The aim is to establish, by LDA calculations in VASP, the biaxial strain in the (001) plane at which the mean nearest-neighbour distance of Si2GeSn (Pmm2) equals 2.4436 Å to within 0.0020 Å. Only the settings 0, +1, +2 and +3 % are available for calculation.

At 0 % the result is 2.4334 Å. Because stretching a crystal usually moves its atoms apart, a value that is too low points towards +2 %. That setting is run next and yields 2.4537 Å. On a linear estimate the target lies at roughly +1.0 %, so the next run was at +1 %. It gives 2.4435 Å. The value falls within tolerance, which concludes the search after three runs.